### Tuning the in-plane stress of W3MoO12 (P4mm) through the biaxial strain in the (001) plane

Which biaxial strain in the (001) plane gives W3MoO12 (P4mm) an in-plane stress of −3.10 GPa? A result within 0.60 GPa counts as a hit. Runs are made with PBE in VASP. Settings in between cannot be run. The allowed settings are -1.6, -0.8, +0.8 and +1.6 %.

We begin with +1.6 %. This gives 6.64 GPa.

The last result was too high. The next step follows from the fact that more stretching needs more tensile stress. We therefore try +0.8 %. The run gives 3.30 GPa.

A straight line through the last two runs reaches the target at about −0.73 %. The nearest available setting is −0.8 %. It gives −3.18 GPa.

The tolerance is met. The search took three runs in total.